Screening of crystals of space group Pm-3 for density

Which of 11 crystals of space group Pm-3 has a density of 11.8 g/cm³, within 0.3 g/cm³? The density is calculated for one candidate at a time with PBEsol in Quantum ESPRESSO.

Each candidate's mean atomic mass, known in advance, is given below.

```json
[
  {"candidate": "Ta6AlPt", "mean atomic mass (u)": 163},
  {"candidate": "Ta6SiGe", "mean atomic mass (u)": 148},
  {"candidate": "PtIrMo6", "mean atomic mass (u)": 120},
  {"candidate": "Nb6SnSb", "mean atomic mass (u)": 100},
  {"candidate": "CoPtW6", "mean atomic mass (u)": 170},
  {"candidate": "CuPtMo6", "mean atomic mass (u)": 104},
  {"candidate": "Ta6AgAu", "mean atomic mass (u)": 174},
  {"candidate": "PtRhMo6", "mean atomic mass (u)": 109},
  {"candidate": "Nb6IrSn", "mean atomic mass (u)": 109},
  {"candidate": "V6CoNi", "mean atomic mass (u)": 53},
  {"candidate": "Mo6SiGe", "mean atomic mass (u)": 85}
]
```

Candidates are selected according to a trend among crystals of space group Pm-3: earlier results show that a higher mean atomic mass mostly goes with a higher density.

For Nb6SnSb, the first candidate, the density comes out as 9.2 g/cm³.

Since the value is too low, PtIrMo6 follows, with its higher mean atomic mass of 120 u. The result is 13.2 g/cm³.

The value is too high. CuPtMo6 is calculated next, because its mean atomic mass of 104 u is lower. The result is 11.7 g/cm³.

This meets the target of 11.8 g/cm³ within the tolerance, so the crystal is the one looked for.